We searched for the share of Si replaced by Ge that brought the Poisson's ratio of SiC (zinc blende) to 0.1616, within 0.0010, using r2SCAN calculations performed with VASP. The grid of settings comprised 0, 25, 50, 75 and 100 % only.

The first run, at 100 %, gave 0.1683. The starting run was made at the end of the available range, and its value was too high. Only settings on one side were left, and 75 % was tried next. It gave 0.1678.

The value had moved towards the target without reaching it, so the search continued in the same direction at 50 %, giving 0.1644. The straight line through the previous two runs crossed the target at about 29 %. At 25 %, the setting nearest to this, the value was 0.1596. The settings 25 % and 50 % are neighbours, and the target of 0.1616 lay between their results. Neither result fell within the tolerance, so the search ended without a match. The closest was 25 % at 0.1596. A linear estimate between the two put the target near 35 %.